The aim is to identify, among 15 crystals of two elements, a crystal whose minimum direct gap is 1.4 eV within 0.1 eV. Calculations with PBE in Elk 10.4.9 are performed on one candidate at a time. The crystal structures used in these calculations had previously been relaxed with PBE+D3(BJ). Each candidate's mean atomic mass has been determined previously and is shown below.

| candidate | structure | mean atomic mass (u) |
|---|---|---|
| PbF4 | I4/mmm | 56.64 |
| CdI2 | R-3m | 122.07 |
| CdBr2 | R-3m | 90.74 |
| BeCl2 | Ibam | 26.64 |
| InSe | R3m | 96.90 |
| MoSe2 | P6_3/mmc | 84.63 |
| Bi2Se3 | R-3m | 130.97 |
| SiSe2 | Ibam | 62.01 |
| Bi2Te3 | R-3m | 160.15 |
| Sb2S3 | R-3m | 67.94 |
| SnF4 | I4/mmm | 38.94 |
| HfS2 | P6_3mc | 80.87 |
| HfSe2 | CdI2 type | 112.14 |
| HfS2 | I-42d | 80.87 |
| WS2 | R3m | 82.65 |

In crystals of two elements, a higher mean atomic mass has usually been associated with a smaller minimum direct gap. This observation, limited to crystals of two elements, guides the order in which candidates are examined. For HfS2 (P6_3mc), the first candidate, the minimum direct gap is found to be 1.8 eV. The value lies above the target. The next candidate is therefore MoSe2, with a higher mean atomic mass of 84.63 u, and its calculation yields 1.5 eV. The value lies within the tolerance of the target, and the crystal sought has been identified after two runs.